At which thickness of a film with (110) faces does the ionisation energy of Mg3BN3 (P4/mmm) come to 4.38 eV, within 0.03 eV? HSE06 calculations in VASP were used to find out. Runs were possible only at 4.4, 6.5, 8.7 and 10.9 Å.

A first calculation at 4.4 Å returned 4.79 eV. The initial setting was at one end of the range, and the result was too high. All remaining candidates lay on one side of it. The next run used 6.5 Å and gave 4.45 eV.

Moving further in the same direction, a run at 10.9 Å yielded 4.26 eV. A run at 8.7 Å, between 6.5 Å and 10.9 Å, was made next because the target lay between their results. It gave 4.38 eV. This was within the tolerance, and the search ended after four runs.